Adjusting the density of TaNb3C4 (Pmmm) by varying the strain along [001] under uniaxial stress

Target: a density of 9.245 g/cm³ for TaNb3C4 (Pmmm), within 0.010 g/cm³, reached by adjusting the strain along [001] under uniaxial stress. Method: MACE-MPA-0, in MACE 0.3.16. We can perform runs at -1.5, 0, +1.5 and +3 %, but at no other settings.

We begin at 0 %, which yields 9.268 g/cm³. So far the result is too high. It is known that stretching a crystal usually lowers its density. The search therefore continues with +1.5 %, and the calculation returns 9.209 g/cm³. The search ends without a match. Between 0 % and +1.5 % there is no further setting, and the target of 9.245 g/cm³ lies between their results. Neither is close enough. The nearer result belongs to 0 %, namely 9.268 g/cm³. Interpolating linearly, the target would be reached at about +0.6 %.